## Selecting a crystal from films with (110) faces by its ionisation energy

The task is to identify, among 15 films with (110) faces, a crystal whose ionisation energy equals 5.303 eV within 0.100 eV. Calculations are performed with RPBE in VASP for one candidate at a time. As a preliminary step, the crystal structures had been relaxed with PBE, and these structures were then used unchanged. For each candidate, the band gap is already known from previous calculations, as the table shows.

```
candidate      crystal structure                     film  band gap (eV)
SrS(110)               rock salt                   12.8 Å            2.2
CdTe(110)            zinc blende                    9.3 Å            1.5
InBi(110)            zinc blende                    9.7 Å            0.2
PbSe(110)              rock salt                   13.2 Å            1.0
K3Ag2Cl5(110)                  –  11 Å, Ag at the surface            2.4
TiSiO4(110)               I4_1md                    8.8 Å            2.3
HfSiO4(110)                F-43m                   11.7 Å            0.7
InN(110)             zinc blende                    7.1 Å            0.6
SiO2(110)                 rutile                   12.0 Å            3.8
KCl(110)                       –   11 Å, K at the surface            4.3
SiGe(110)            zinc blende         11.9 Å, H-capped            1.1
InAs(110)                      –  13 Å, As at the surface            0.6
ScN(110)               rock salt                    9.6 Å            0.5
In3SbAs2(110)                  –  13 Å, Sb at the surface            0.3
AgCl(110)              rock salt                   11.9 Å            1.2
```

In earlier results for films with (110) faces, those with a larger band gap have mostly shown a higher ionisation energy too, and the selection of candidates relies on this.

As the first candidate we take InBi(110). Its ionisation energy comes out at 4.043 eV.

The result is below the target, so we continue with CdTe(110), a candidate with a larger band gap (1.5 eV), and obtain 5.244 eV.

This crystal thus meets the target within the tolerance, which concludes the search after two runs.